The aim was to find the biaxial strain in the (111) plane at which the volume per atom of Nb3Si (Pm-3n) reached 16.348 Å³, within 0.040 Å³. This was answered with PBEsol calculations in GPAW. Only the settings -2.4, -1.2, 0, +1.2 and +2.4 % were available for the runs.

The run at 0 % came first and gave 16.145 Å³. With the value so far too low, the search moved to the side indicated by the physics, because stretching a crystal usually gives it more volume. The run at +2.4 % gave 16.532 Å³.

The last two runs, joined by a straight line, met the target near +1.3 %. The next run used +1.2 %, as near as was available, and gave 16.341 Å³. The result fell within the tolerance, and no further runs were needed.